Finding the pressure that gives VNCl (Cmmm) a wanted mean nearest-neighbour distance

At which pressure does the mean nearest-neighbour distance of VNCl (Cmmm) reach 2.0493 Å, within 0.0010 Å? We answer this with PET-OMat-S calculations in UPET 0.3.1. Keep in mind that runs can be done at 0, 2, 4 and 6 GPa and nowhere in between.

At 0 GPa, the first result is 2.0652 Å. The value is too high. Since pressure usually brings the atoms closer together, the next setting to try is 2 GPa, which gives 2.0568 Å. Draw a straight line through the last two results: it hits the target near 3.8 GPa. The nearest setting we can use is 4 GPa, and it gives 2.0488 Å. That is close enough to the target of 2.0493 Å, and we are done after three runs.